The question was at which pressure the lattice parameter c of ZnCdSn2O4 (P4mm) reached 14.93 Å, within 0.07 Å. It was answered with SevenNet-0+D3(BJ) calculations in SevenNet. Runs were available for 0, 1.5, 3 and 6 GPa, and only for these.

The search began at 0 GPa, which gave 15.84 Å. 1.5 GPa was run next and gave 15.31 Å. It lay on the side indicated by physics, since pressure usually shortens the lattice parameters and the value so far had been too high. A straight line through the last two runs reached the target at about 2.6 GPa. The nearest available setting was 3 GPa, which gave 14.97 Å. This was within the tolerance, and the search ended after three runs.

Every run mentioned above appears in the table that follows, ordered as it was carried out.

| pressure (GPa) | c (Å) |
|---|---|
| 0 | 15.84 |
| 1.5 | 15.31 |
| 3 | 14.97 |